## The pressure at which LaCuNCl (R3m) attains a given volume per atom

Calculations with PET-MAD-S 1.6 in UPET serve to find the pressure at which the volume per atom of LaCuNCl (R3m) equals 21.2 Å³ within 0.1 Å³. Runs could be performed at 0, 1.5, 3 and 6 GPa and at no other settings.

The initial run at 1.5 GPa yields 22.4 Å³.

It is known that pressure lowers the volume per atom. As the current value is too high, the next run uses 6 GPa and gives 21.2 Å³.

This is close enough to the target, and two runs suffice.